# Share of Pd replaced by Ni needed for a chosen density of states near the Fermi level in La2Zn3Pd4Ge3 (P6/mmm)

Which share of Pd replaced by Ni brings the density of states near the Fermi level of La2Zn3Pd4Ge3 (P6/mmm) to 0.446 states/eV per atom within 0.007 states/eV per atom? Runs with PBE in FLEUR MaX-R8.1 answer this. The structures were relaxed beforehand with PBEsol. We can only run the calculations at 0, 25, 50, 75 and 100 %.

We start at 0 %. The result is 0.430 states/eV per atom. After a first run at the end of the range that came out too low, only one direction is left. 25 % gives 0.463 states/eV per atom. The search ends without a match. The target of 0.446 states/eV per atom falls between the results for 0 % and 25 %, but both miss the tolerance. 0 % comes closest, at 0.430 states/eV per atom. Linear interpolation gives about 12 % for the target.